Aim of this experiment: find the pressure that brings the lattice parameter a of BaSrPb2S6 (I-42m) to 6.888 Å (tolerance 0.008 Å). Method: PET-OMAD-S, as implemented in UPET. Each run must use one of the settings 0, 1, 2 and 3 GPa. Other settings are not available.

The first run, at 0 GPa, gives 6.949 Å.

Known from physics: pressure usually shortens the lattice parameters. With the current value too high, the search moves to 1 GPa and obtains 6.893 Å. The result is within the tolerance, which completes the search. In total we made two runs.